## A scan over the share of O replaced by Se to reach a wanted lattice parameter a for Na2O (antifluorite)

The question here is at which share of O replaced by Se the lattice parameter a of Na2O (antifluorite) reaches 5.5691 Å, within 0.0600 Å. We answer it with PET-OMAD-S calculations in UPET 0.3.1. Runs can be done at 0, 25, 75 and 100 %, but not at any setting in between or beyond.

The search begins at 25 %, with a result of 5.8911 Å. We are above the target, and with only one run we cannot say which way to go. Trying 100 % gives 6.7826 Å. The step made things worse, so the next run is at 0 %, in the opposite direction, and gives 5.5406 Å. That falls close enough to 5.5691 Å, and the search is done.